**Determination of the strain along [010] under uniaxial stress that sets the transverse strain of B8PN7 (Pm)**

The aim is to find the strain along [010] under uniaxial stress at which B8PN7 (Pm) has a transverse strain of −0.107 %, within 0.020 %. The transverse strain is calculated with PET-MAD-S 1.6 in UPET 0.3.1. The settings at which a run can be performed are -1.6, -0.8, +0.8 and +1.6 %, and no intermediate values are available.

Starting point: +1.6 %, with a result of −0.223 %. So far the result is too low. It is known that a crystal that is stretched in one direction usually shrinks across it. The next setting is therefore +0.8 %, and it yields −0.112 %. The value is within the tolerance. The search ends.